**Finding a crystal with a given band gap among crystals that contain gallium**

Which of 13 crystals that contain gallium has a band gap of 1.4 eV, within 0.1 eV? To find out, we calculate the band gap with AM05 in Quantum ESPRESSO 7.5, one candidate at a time. Keep in mind that a different method, PBEsol, was used to relax the crystal structures before these calculations were done. The table below gives the known mean atomic mass of each candidate.

| candidate | mean atomic mass (u) |
|---|---|
| LuAlGa2O6 (R3) | 44 |
| MnGaCo2 (Heusler) | 61 |
| Ga2InN3 (P3m1) | 49 |
| ScAl2GaN4 (P-42m) | 28 |
| Ga3BP4 (R3m) | 43 |
| YAlGaN3 (Cm) | 38 |
| Ga2AsN (P3m1) | 57 |
| Ga2In5Sb7 (R3m) | 112 |
| AlGaIn2O6 (P-6m2) | 42 |
| GaInCdSe4 (I-4) | 88 |
| AlGa5P6 (Cm) | 47 |
| ScGaN2 (R-3m) | 36 |
| AlGa3O6 (R3) | 33 |

Our choice was guided by earlier results for crystals that contain gallium, which show that those with a higher mean atomic mass mostly have a smaller band gap.

The calculation for LuAlGa2O6, the first candidate, gives 3.6 eV.

This is too high, so we next take a crystal with a higher mean atomic mass: GaInCdSe4, whose mean atomic mass is 88 u. It gives 1.1 eV.

That is too low. The next candidate should have a lower mean atomic mass, so we choose MnGaCo2, with 61 u, and obtain 0.0 eV.

The result for MnGaCo2 does not fit the rule of thumb, since it lies further from the target than before. More than the mean atomic mass must play a part, so we keep searching. We need to bring the value up, so the next crystal should have a lower mean atomic mass. We pick AlGa5P6 (47 u) and get 1.4 eV.

That matches the target of 1.4 eV, and so this crystal is the one sought. The search took four runs in total.